We want to find the biaxial strain in the (001) plane at which TiSnSe4 (Imma) has a volume per atom of 24.488 Å³, give or take 0.030 Å³. To get there we run PET-MAD-S 1.6 calculations in UPET 0.3.1. The settings we can run are -2.25, -1.5, -0.75 and 0 %, and those are the only ones available to us.

First we try -2.25 %. The result is 24.286 Å³. The result is too low. It helps to recall that stretching a crystal usually gives it more volume. Following that, we try -0.75 %, which gives 24.709 Å³. If we draw a straight line through the last two points, it hits the target near -1.53 %. So we run at -1.5 %, the closest available setting, and get 24.500 Å³. This is close enough to 24.488 Å³, and we can stop after three runs.